The pressure that brings LaScO3 (P3m1) to a chosen minimum direct gap

At what pressure does the minimum direct gap of LaScO3 (P3m1) reach 4.910 eV, within 0.009 eV? Calculations with mBJ in VASP answer the question. The crystal structures were relaxed beforehand with r2SCAN. The calculations could be run only at 0, 4, 8 and 16 GPa.

A first run at 0 GPa returns 4.761 eV. Starting at one end of the range gave a value below the target. The search can now only go in one direction. It continues with 4 GPa. The result there is 4.856 eV.

By a linear estimate, the target lies near 6.3 GPa. The next run uses the closest setting, 8 GPa. It returns 4.914 eV. This meets the target closely enough, and the search ends.